Finding the biaxial strain in the (001) plane that gives Ga2SbP (P-4m2) a target density

At what biaxial strain in the (001) plane does the density of Ga2SbP (P-4m2) come to 4.925 g/cm³, within 0.008 g/cm³? To find out, we ran PBEsol calculations in ABINIT at several settings. The calculations can only be carried out at 0, +1, +2 and +3 %, so the answer has to come from among these settings.

The first run, at +3 %, gives 4.878 g/cm³.
Our current value is too low. Physics points the way here: stretching a crystal usually lowers its density. Following that, we moved to +1 % and obtained 4.980 g/cm³.
Drawing a straight line through the last two results puts the target near +2.1 %, so we run at +2 %, the closest setting available, and get 4.927 g/cm³.
This lies within the tolerance of the target, so the search ends here, after three runs.